Which of 16 crystals that contain titanium has a Debye temperature of 525.6 K, within 20.0 K? We calculated the Debye temperature one candidate at a time with SevenNet-0 in SevenNet. Earlier calculations give the volume per atom of each candidate, listed below.

```
candidate              volume per atom (Å³)
Mg2TiSiO6 (R3)                          9.8
HfTi2MoN4 (P4mm)                       10.3
Hf2TiC3 (Immm)                         11.9
TiTaNbO6 (C2/m)                        11.8
BaSrZrTiO6 (Pmm2)                      14.1
Ti4CrN5 (Immm)                          9.5
Ti2TaPd3Si3 (Amm2)                     15.1
Ti2Al3Cu (Cm)                          15.3
Zr2Hf2TiAlN6 (C2)                      11.2
Ti6AlSn (P-6m2)                        17.4
Ti2Co2SiGe (Pmn2_1)                    13.4
ZrTiCrN3 (Imm2)                        10.4
TiSiP2O (Cc)                           18.6
Sr3TiRu2O9 (Cmmm)                      12.5
HfTiAsC (P4/mmm)                       15.5
TiPtGe (half-Heusler)                  17.9
```

In earlier results for crystals that contain titanium, the Debye temperature was mostly lower where the volume per atom was larger. The search uses this as a guide.

Starting with Ti2TaPd3Si3, we obtain 294.0 K.

As this falls short of the target, we moved to ZrTiCrN3, a crystal with a smaller volume per atom (10.4 Å³), which gives 595.8 K.

This is too high, so we turned to a crystal with a larger volume per atom: TiTaNbO6, whose volume per atom is 11.8 Å³, gives 481.6 K.

Joining the last two results by a straight line suggests a volume per atom of roughly 11.3 Å³. The closest remaining candidate is Zr2Hf2TiAlN6, at 11.2 Å³, which yields 550.2 K.

Taken together, the results so far and the rule guiding the search place the wanted crystal at a volume per atom between 11.2 Å³ and 11.8 Å³, but none of the remaining untried candidates falls in that range. The closest result was that of Zr2Hf2TiAlN6, at 550.2 K, so the search ends here after four runs without a match.